At which biaxial strain in the (0001) plane does ZrWSn2S4 (P-6m2) reach a density of states near the Fermi level of 0.38 states/eV per atom, within 0.01 states/eV per atom? We determine this by rSCAN calculations with GPAW 26.7.0. The calculations used structures that had first been relaxed with rev-vdW-DF2. The runs can only be carried out at the following settings: 0, +0.75, +1.5 and +2.25 %.

We start at 0 % and obtain 0.30 states/eV per atom. Because the opening run was made at an extreme setting and already gave a value that is too low, the search can only move in one direction. We continue with +1.5 %, which yields 0.34 states/eV per atom.

Since the last step moved toward the target but fell short, we continue in the same direction to +2.25 %, which yields 0.38 states/eV per atom. The target is reached within the tolerance after three runs, and the search is complete.